How to pick, from crystals of space group Amm2, a crystal with a chosen band gap

Here we search 8 crystals of space group Amm2 for one with a band gap of 1.21 eV, with a tolerance of 0.06 eV. Each step is an MVS calculation in VASP for a single candidate. Before these calculations, the crystal structures had been relaxed with a different method, r2SCAN.

Before starting, it helps to list what we already know: the mean atomic mass of every candidate.

```
candidate,mean atomic mass (u)
Al2Ga2SbAs3,67.5
Al2Ga2SbN3,44.6
Al2Ga2SbP3,51.0
WMoSi2Ge2,80.2
HfSi3C4,38.8
TiSi3C4,22.5
TaMoSi2Ge2,79.7
ZrSi3C4,27.9
```

For crystals of space group Amm2, earlier results suggest that a higher mean atomic mass usually goes with a smaller band gap. This helps us decide which candidate to try. Starting with Al2Ga2SbP3, we get a band gap of 1.02 eV. Too low. The next candidate should have a lower mean atomic mass, so we take Al2Ga2SbN3, at 44.6 u, and get 0.00 eV. Against our expectation, Al2Ga2SbN3 gives a result further from the target. Clearly more than the mean atomic mass matters here, and we carry on. To bring the value up toward the target, we try TiSi3C4, with a lower mean atomic mass of 22.5 u. The result is 1.93 eV. From a linear estimate through the last two points, the target lay near a mean atomic mass of 30.7 u. The nearest candidate left was ZrSi3C4, with 27.9 u. Its result was 1.21 eV. This crystal matches the target closely enough, and the search is complete.